The question was at which biaxial strain in the (110) plane the density of TiTaCoRu (P4mm) would reach 10.86 g/cm³, within 0.01 g/cm³, and we answered it with MACE-MPA-0 calculations in MACE. Only the settings 0, +1, +2 and +3 % are admissible for the calculations.

We opened with a run at +1 %. It returned 11.03 g/cm³. At this point the value was too high. We knew that stretching a crystal usually lowers its density, so we moved to +2 %, which gave 10.95 g/cm³.

The linear estimate from the last two runs put the target at about +3.1 %, so we went to +3 %, the nearest available setting. That gave 10.87 g/cm³. That landed within the tolerance, which ended the search.